**The share of Pb replaced by Zn required for a prescribed volume per atom in PbSe (rock salt)**

I ask at which share of Pb replaced by Zn the volume per atom of PbSe (rock salt) reaches 28.724 Å³, within 0.500 Å³, and answer this with PBEsol calculations in VASP 6.6.1. For this question I was limited to 0, 25, 50, 75 and 100 %.

My first run, at 25 %, gives 26.269 Å³.

The value so far falls short of the target. To find the right direction, I make a second run at 0 % and find 28.424 Å³.

The result agrees with 28.724 Å³ within the tolerance, which concluded the search. In total I made two runs.